**Finding the thickness of a hydrogen-capped film with (110) faces that gives SiC (zinc blende) a chosen minimum direct gap**

This search looks for the thickness of a hydrogen-capped film with (110) faces that gives SiC (zinc blende) a minimum direct gap of 4.579 eV, to within 0.050 eV. Each run is a PBE0@PBE calculation in GPAW. Structure relaxation was done earlier, with LDA. The possible settings are 4.6, 6.1, 7.7 and 9.2 Å. Values between them were not calculated.

The first run is made at 6.1 Å. The result is 4.106 eV. This is too low. One run does not show which way to go. A second run is made at 9.2 Å. It gives 3.629 eV. The value moved away from the target. So 4.6 Å, in the other direction, is tried next. It gives 4.545 eV. This is within the tolerance, and the search ended.

The runs are collected in the table below. They are listed in the order in which they were carried out.

```
thickness (Å),minimum direct gap (eV)
6.1,4.106
9.2,3.629
4.6,4.545
```